This section reports on a search for the biaxial strain in the (111) plane at which BaSrRu2O6 (Fm-3m) attains a mean nearest-neighbour distance of 2.124 Å, with a tolerance of 0.001 Å. All runs use PBEsol in VASP 6.6.1. Runs are possible at -1.5, -1, -0.5 and 0 % and at no other settings.

The initial run was made at 0 % and produced 2.136 Å. It is established that stretching a crystal usually moves its atoms apart. Given that the value so far is too high, the next setting to examine is -1 %, and its result is 2.124 Å. The tolerance is met, and the search is accordingly closed.